We look for a crystal among 11 crystals that contain hafnium with a formation energy of −2.428 eV/atom. A deviation of up to 0.100 eV/atom is accepted. Each candidate is calculated separately with SevenNet at the SevenNet-l3i5 level.

The table below shows the mean nearest-neighbour distance for each candidate. These values come from earlier calculations.

| candidate | mean nearest-neighbour distance (Å) |
|---|---|
| HfTiSn2O6 (Amm2) | 1.9841 |
| Zr2HfTiO8 (P1) | 2.0179 |
| Hf7NbN8 (C2/m) | 2.2304 |
| ScHf4AlN2 (P-6m2) | 2.4463 |
| HfCdO3 (Cm) | 2.1080 |
| HfTi3Si8 (C222) | 2.5650 |
| Hf2AlB2 (Cmmm) | 2.2416 |
| HfCrSb2 (P-3m1) | 2.7736 |
| Sr2HfMoN4 (C2/m) | 2.3005 |
| Sr2ZrHfN4 (C2/m) | 2.3593 |
| Hf3TiO8 (Immm) | 2.0292 |

Earlier results for crystals that contain hafnium show a trend. Those with a larger mean nearest-neighbour distance mostly have a higher formation energy. We use this to guide the choice.

Candidate 1 is ScHf4AlN2. It gives −1.032 eV/atom.

Too high. We move to a smaller mean nearest-neighbour distance and try HfCdO3 (2.1080 Å). The result is −2.434 eV/atom.

This crystal matches the target within the tolerance. The search is done.